Screening of crystals that contain vanadium for a target shear modulus

It is to be found which of 13 crystals that contain vanadium reaches a shear modulus of 88.7 GPa to within 5.0 GPa. For this, SevenNet-l3i5 calculations in SevenNet are run on one candidate at a time. Below, the candidates are listed together with their volume per atom, known from earlier calculations.

| candidate | volume per atom (Å³) |
|---|---|
| TiTaVC3 (Imm2) | 10.22 |
| HfVCN (P3m1) | 10.56 |
| Hf2V2Si3Ge (Pm) | 15.74 |
| VSbSe4 (Imma) | 25.48 |
| ZrHf3V2Re6 (P3m1) | 17.23 |
| VCoB2 (I-4m2) | 8.48 |
| V2PtP2Br2 (C2/m) | 19.59 |
| Zr2VMo2N5 (R3m) | 10.87 |
| ScVSi2S2 (P4mm) | 16.15 |
| Ti2VWSi4 (Pmm2) | 14.56 |
| VAl3O6 (R-3) | 9.25 |
| Ta2VWP4 (P3m1) | 15.11 |
| V2MnCuO7 (C2) | 13.18 |

Earlier results for crystals that contain vanadium show that those with a larger volume per atom mostly have a lower shear modulus. This trend is used to guide the choice of candidates.

A first calculation was made for TiTaVC3, giving 169.8 GPa. That is too high, so the next candidate should have a larger volume per atom: ZrHf3V2Re6, with a volume per atom of 17.23 Å³. It gives 10.0 GPa. The linear estimate based on the last two results is a volume per atom of about 13.78 Å³. Since V2MnCuO7, with 13.18 Å³, comes nearest among the remaining candidates, it was chosen, and 23.1 GPa was found. The value is too low. The search moves to a smaller volume per atom. For HfVCN, with 10.56 Å³, the result is 115.8 GPa. A straight line through the last two results puts the target at a volume per atom of about 11.33 Å³. Of the remaining candidates, Zr2VMo2N5 comes nearest (10.87 Å³), and it gave 63.9 GPa. At this stage the search is considered complete, with no crystal found. The results so far, read together with the search rule, point to a volume per atom between 10.56 Å³ and 10.87 Å³. No untried candidate is located in that range. Of all the results, the one for Zr2VMo2N5 came closest, at 63.9 GPa. The total effort amounted to five runs.